This entry searches 16 crystals that contain aluminium for a band gap of 1.995 eV, allowing a deviation of 0.300 eV. Each candidate is calculated separately with HSE06@PBE in GPAW 26.7.0. Structural relaxation preceded these calculations and was carried out with r2SCAN.

Known in advance for all candidates is the mean atomic mass, as listed here:

```
candidate	structure	mean atomic mass (u)
Al5Ga3As8	P1	58.97
SrZrAl2O6	I-42m	32.88
Ga3AlAs4	P3m1	66.98
HfZnAl2N4	Pm	44.23
BaZrAl2O6	I-42m	37.85
TaNbAl2O8	Cmmm	37.98
Al2InBN4	P3m1	29.45
AlIn2Sb3	I-4m2	103.65
LaYAl2O6	I-42m	37.78
TaNbAl2O8	Cm	37.98
AlGa2N3	Immm	34.74
AlPO4	I-4	20.33
AlHO2	Pmn2_1	15.00
Ba3SrNb2Al2O12	I4mm	46.57
LaAlPbO4	I4mm	62.44
LaYAl2O6	P4/mmm	37.78
```

Among crystals that contain aluminium, a higher mean atomic mass has generally gone together with a smaller band gap in earlier results, and the search makes use of this.

For SrZrAl2O6, the first candidate, the calculation yields 4.695 eV. As the result exceeds the target, the next candidate should have a higher mean atomic mass. Al5Ga3As8, with 58.97 u, gives 2.058 eV. Its value lies within the tolerance, and this crystal is accordingly the one that was sought. The search required two runs.